Tuning the biaxial strain in the (001) plane to reach a chosen density in Al7Co2Cu3Ru2 (P4mm)

The goal is a density of 6.268 g/cm³ for Al7Co2Cu3Ru2 (P4mm), within 0.008 g/cm³. We look for the biaxial strain in the (001) plane that gives it. The runs use PET-OMat-S in UPET. There are runs at 0, +0.8, +1.6 and +2.4 %. Those are the only settings we can use.

The first run is at 0 %. It gives 6.428 g/cm³. The value came out too high. What we know is that stretching a crystal usually lowers its density. So +1.6 % is the sensible next step. It gives 6.331 g/cm³. From a straight line through the last two runs, the target sits at roughly +2.64 %. Running at +2.4 %, the closest option, gives 6.272 g/cm³. That is close enough to the target. The search took three runs.